This section determines the strain along [010] under uniaxial stress at which the mean nearest-neighbour distance of GaIn5P6 (Pm) reaches 2.4557 Å, within 0.0008 Å. The answer is obtained from LDA calculations in VASP. The available runs are restricted to the settings -4.5, -3, -1.5 and 0 %.

At 0 %, the first run yields 2.4607 Å. It is known that stretching a crystal usually moves its atoms apart. With the present value too high, the appropriate next setting is -1.5 %, and it gives 2.4562 Å. With this result the target of 2.4557 Å is met within the tolerance, and the search ends.